# Crystals that contain cadmium selected by their mean nearest-neighbour distance

The aim is to find, among 13 crystals that contain cadmium, a crystal with a mean nearest-neighbour distance of 2.8109 Å, allowing 0.0300 Å. Calculations with PBEsol in VASP are done for one candidate after another.

The following table gives the mean atomic mass, already available for all candidates.

\begin{tabular}{lrr}
\hline
candidate & structure & mean atomic mass (u) \\
\hline
MgCdSn2Sb4 & I-4 & 107.65 \\
Mg3CdHg4O8 & Pm & 69.73 \\
CdAgAuSiSe4 & I-4 & 95.15 \\
AlCdAgHgTe4 & I-4 & 119.78 \\
MgCd4HgSe3S3 & Cm & 83.97 \\
Mg3CdSe4 & Amm2 & 62.65 \\
AlCd3Ir3As & Pmm2 & 126.97 \\
TiCdTeO2 & P4/mmm & 63.98 \\
ZnCd5SeS5 & P2 & 72.23 \\
CdPd2Pt & C2/m & 130.08 \\
MnCdB4H16 & Cmm2 & 10.31 \\
Zn3Cd2Se4S & R3m & 76.89 \\
Sr3Al6In2CdSb3 & P31m & 75.47 \\
\hline
\end{tabular}

Earlier results for crystals that contain cadmium show that those with a higher mean atomic mass mostly have a larger mean nearest-neighbour distance. This trend guides the choice among the candidates.

A first calculation on ZnCd5SeS5 yields 2.4549 Å.

Being below the target, this result leads us to MgCdSn2Sb4, which has a higher mean atomic mass of 107.65 u. The calculation returns 2.8093 Å.

That crystal meets the target within the tolerance, so the search concludes here, having taken two runs.